To find which of 9 crystals that contain germanium had a formation energy of -1.8884 eV/atom (tolerance 0.0800 eV/atom), I calculated the formation energy candidate by candidate using MACE with MACE-MPA-0.

The table below lists the volume per atom of each candidate, taken from earlier calculations.

| candidate | structure | volume per atom (Å³) |
|---|---|---|
| VCo2Pt2Ge | P-6m2 | 13.8 |
| SiGe2SnO8 | Imm2 | 10.0 |
| Ge2SnPb3C2 | Pmm2 | 24.3 |
| TiGe2SnO6 | Fm-3m | 12.5 |
| SiGeSn | P3m1 | 26.1 |
| Li2CdGeO4 | Pmn2_1 | 12.3 |
| TiNbSi2Ge2 | F222 | 15.3 |
| PtSiGe | half-Heusler | 17.1 |
| Zr3GeO8 | C2/m | 12.4 |

For crystals that contain germanium, a larger volume per atom had mostly gone with a higher formation energy in earlier results. I chose candidates with that in mind.

My first pick was VCo2Pt2Ge, with a result of -0.1639 eV/atom. That was too high, so I took a crystal with a smaller volume per atom next: SiGe2SnO8, with a volume per atom of 10.0 Å³. It gave -1.9809 eV/atom. That was too low, so I took a crystal with a larger volume per atom next: Li2CdGeO4, with a volume per atom of 12.3 Å³. It gave -1.9067 eV/atom. That was within the tolerance of the target, so this crystal was the one I was looking for.